For AlF3 (R-3c), the biaxial strain in the (0001) plane was sought at which the band gap equals 7.39 eV, within 0.01 eV. The answer was obtained from PBE calculations in SIESTA 5.4.2. No runs can be made at settings other than 0, +1, +2 and +3 %.

At 0 %, the first run gave 7.45 eV. Since the first run already used an extreme setting and its value came out too high, the search could only continue in one direction. The next run was made at +1 %, which gave 7.39 eV. This lies within the tolerance, and the search was stopped after two runs.